The question here is at which pressure the density of Si3Sn (P3m1) reaches 3.76 g/cm³, to within 0.01 g/cm³. We answer it with PBEsol calculations in GPAW. Only the settings 0, 1, 2 and 3 GPa are available for runs.

The first run, at 0 GPa, gives 3.62 g/cm³. So far the result is too low, and we know that pressure raises the density. That points to 1 GPa as the next setting. It gives 3.67 g/cm³.

The linear estimate based on the last two results is about 2.8 GPa, so the next run is at 3 GPa, the nearest available setting. It gives 3.76 g/cm³. That is within the tolerance, and the search is complete.

Summary of runs, earliest first:

```
pressure (GPa)  density (g/cm³)
0                          3.62
1                          3.67
3                          3.76
```